# Setting the density of SnPbSeS (R3m) through the pressure

The task is to find the pressure at which SnPbSeS (R3m) has a density of 7.35 g/cm³, within 0.02 g/cm³, using PET-OMAD-S in UPET. Calculations are available only at the following settings: 0, 1, 2 and 3 GPa.

Starting at 0 GPa, the value comes out as 6.98 g/cm³. The value so far is too low. Since pressure raises the density, the next run uses 2 GPa, which gives 7.23 g/cm³.

The last two runs, joined by a straight line, meet the target at about 3.0 GPa. The run at 3 GPa, the nearest available, gives 7.35 g/cm³. The value falls inside the tolerance around the target, 7.35 g/cm³, and the search ends.